Target: a mean nearest-neighbour distance of 2.468 Å for Fe2Co3Ni2 (I4mm), within 0.001 Å. The setting varied is strain along [110] under uniaxial stress, and the mean nearest-neighbour distance is calculated with PBE using the unnamed code. Runs are available only at 0, +1.2, +2.4 and +3.6 %.

A first calculation at 0 % returns 2.472 Å.

The first run used the setting at one end of the range, and its value came out too high. Only settings on one side remain, so +1.2 % is next. It gives 2.468 Å. Since this is within tolerance, the search ends after two runs.